Which of the crystals of two elements has the wanted maximum lasting d-shell moment

We seek, among 14 crystals of two elements, one with a maximum lasting d-shell moment of 2.54 μB (tolerance 0.06 μB). Candidates are calculated one by one with PBEsol+DMFT in w2dynamics. Before these calculations, the structures were relaxed with PBEsol. The calculations assume a paramagnet at 600 K.

We begin with the maximum instantaneous d-shell moment of each candidate, known from earlier calculations.

```
candidate           max. instantaneous moment of a d shell (μB)
Cr5Fe (Cmmm)                                              2.000
Co3Rh (Cu3Au type)                                        1.639
Mn3Ga (P6_3/mmc)                                          2.412
Fe3N (P-6m2)                                              2.238
Co8Pt (I4/mmm)                                            1.619
AgRu (CsCl type)                                          1.674
Co5Pd3 (Amm2)                                             1.817
Fe3Mo (Cu3Au type)                                        1.867
FeCu (P4/mmm)                                             2.475
VO2 (rutile)                                              1.571
FePt (P4/mmm)                                             2.790
CoCu (Amm2)                                               1.659
Hf8Cr (I4/mmm)                                            2.096
GaNi (CsCl type)                                          0.955
```

Earlier results suggest that, for crystals of two elements, a larger maximum instantaneous d-shell moment usually comes with a larger maximum lasting d-shell moment, so we choose accordingly. Starting with Fe3N, the calculated maximum lasting d-shell moment is 1.39 μB. The value is too low. Moving to a larger maximum instantaneous d-shell moment, FePt (2.790 μB) gives 2.54 μB. That matches the target within the tolerance, and the search is complete after two runs.